Biaxial strain in the (110) plane as a control on the minimum direct gap of YScInN3 (I4mm)

For YScInN3 (I4mm), the question is which biaxial strain in the (110) plane yields a minimum direct gap of 0.446 eV within 0.010 eV. Calculations with PBE, carried out in Quantum ESPRESSO, provide the answer. It should be kept in mind that the calculations were restricted to 0, +1.5, +3 and +4.5 %.

Starting at 0 %, the result is 0.709 eV. Starting from an end setting, the search obtained a value above the target, so only settings on the opposite side remain under consideration. Of these, +1.5 % is taken next and gives 0.694 eV.

The direction was correct, though the step was not large enough. At +3 %, further on, the value is 0.589 eV. A straight line through the last two runs reaches the target at about +5.0 %. The nearest available setting is +4.5 %, which gives 0.441 eV. This meets the target of 0.446 eV within the tolerance, which concludes the search after four runs.